### Finding a crystal with a target formation energy among crystals that contain niobium

We want to find, among 13 crystals that contain niobium, one with a formation energy of -0.2199 eV/atom (within 0.0500 eV/atom). Each candidate is calculated in turn using PET-OMAD-S in UPET. Earlier calculations give the mean nearest-neighbour distance for every candidate, listed below.

| candidate | mean nearest-neighbour distance (Å) |
|---|---|
| Ta3NbV2N6 (P3) | 2.0199 |
| TaNbMoP3 (P-6) | 2.4811 |
| Zr2Ti2NbN5 (Immm) | 2.1690 |
| TaNbW2C2N2 (Pmm2) | 2.1943 |
| Ta3NbC4 (Pm-3m) | 2.2213 |
| Ta2Nb3As5 (R-3m) | 2.5747 |
| NbV3C4 (Pm-3m) | 2.1105 |
| TaNbC2 (Cm) | 2.2078 |
| NbW3 (P4/mmm) | 2.7551 |
| TiTaNbRu3 (Amm2) | 2.6636 |
| HfNbSi2 (Pmc2_1) | 2.5345 |
| Nb2VN3 (P-6m2) | 2.1495 |
| TaNbAl10 (R-3) | 2.7476 |

Earlier results for crystals that contain niobium suggest that a larger mean nearest-neighbour distance usually goes with a higher formation energy, and we use that to guide the choice.

The first candidate, TaNbMoP3, gives -0.9599 eV/atom. That is too low, so the next candidate should have a larger mean nearest-neighbour distance: NbW3, with 2.7551 Å. It gives -0.0309 eV/atom. The linear estimate from the last two results is a mean nearest-neighbour distance of roughly 2.6994 Å. TiTaNbRu3, with 2.6636 Å, is the closest of those left, and its result is -0.4064 eV/atom. From a straight line through the two most recent results, the target should sit at a mean nearest-neighbour distance of about 2.7090 Å. The best match left is TaNbAl10 at 2.7476 Å, giving -0.2122 eV/atom. With this result the crystal counts as a match for -0.2199 eV/atom, and no further candidates need to be checked.